Which of 11 crystals of three elements has a band gap of 2.707 eV, within 0.100 eV? Band gap is calculated one candidate at a time with revPBE+D3 in GPAW. Formation energy for each candidate, from earlier calculations:

```
candidate	structure	formation energy (eV/atom)
K2TeCl6	Fm-3m	-1.5220
Zn4SeS3	P3m1	-0.8661
Cd4SeS3	P3m1	-0.7146
GaSBr	Pmmn	-0.8044
MgGeO3	R-3	-2.1614
ZnSnO2	P4mm	-1.0793
AgBiS2	R-3m	-0.3545
Hg4SeS3	P3m1	-0.1364
Cs2TeCl6	Fm-3m	-1.6125
AgAsS2	R-3m	-0.1849
MgSnO2	P4mm	-1.7176
```

For crystals of three elements, earlier results link a higher formation energy mostly to a smaller band gap, which guides the next choice.

First candidate: GaSBr, band gap 1.480 eV. That is too low, so the next candidate has a lower formation energy: Cs2TeCl6, with −1.6125 eV/atom. It gives 2.769 eV. This is the crystal sought, found after two runs.